Finding the biaxial strain in its plane that gives VPtSn2S8 (single layer) a chosen work function

The task is to find the biaxial strain in its plane at which the work function of VPtSn2S8 (single layer) reaches 6.220 eV, within 0.006 eV. We answer this with PBEsol calculations in CP2K. Runs are limited to -1.6, -0.8, 0, +0.8 and +1.6 %, and no other setting can be chosen.

We start at -0.8 % and obtain 6.133 eV. The result lies below the target. A second run at -1.6 % is needed to find the direction, and it gives 6.096 eV. A linear estimate based on the last two runs points to about +1.08 %. At +0.8 %, the closest setting available, we obtain 6.198 eV. A straight line through the last two runs reaches the target at about +1.32 %. The nearest setting available is +1.6 %, which gives 6.220 eV. Since this is close enough to 6.220 eV, within the tolerance, no further runs are needed. The search took four runs in total.